The density of WP2 (C2/m) as a function of the strain along [001] under uniaxial stress

Calculations with UPET 0.3.1, using PET-MAD-S 1.6, are employed to determine the strain along [001] under uniaxial stress at which the density of WP2 (C2/m) equals 9.32 g/cm³ to within 0.01 g/cm³. Calculations are, however, available only at -2.4, -1.2, 0, +1.2 and +2.4 %, so the answer must be drawn from these settings alone.

Starting at 0 %, one obtains 9.26 g/cm³.

-2.4 % is the setting taken next. The reasoning is straightforward: the value is at present too low, and stretching a crystal usually lowers its density. At -2.4 % the calculation gives 9.36 g/cm³.

Taking the last two results to lie on a straight line gives an estimate of about -1.4 %, and the run is made at the nearest available setting, -1.2 %. It gives 9.32 g/cm³.

As this is within the tolerance of the target, the search is complete, having required three runs in all.

The runs described above are listed in the table below, in the order in which they were carried out.

```
strain (%)  density (g/cm³)
0                      9.26
-2.4                   9.36
-1.2                   9.32
```